Finding the biaxial strain in the (0001) plane that sets the strain normal to the plane of LuYO3 (P3m1)

For LuYO3 (P3m1), the biaxial strain in the (0001) plane is varied until the strain normal to the plane lies within 0.300 % of 1.533 %. The strain normal to the plane at each setting is calculated with PBE in CP2K 2026.2. Runs are available only at -3, -1.5, +1.5 and +3 %.

Run 1 at -3 %: 3.402 %.

The result so far is too high. Since a crystal that is stretched in a plane usually gets thinner across it, the next run uses -1.5 %, which gives 1.671 %.

The search is complete after two runs, since this value is within the tolerance.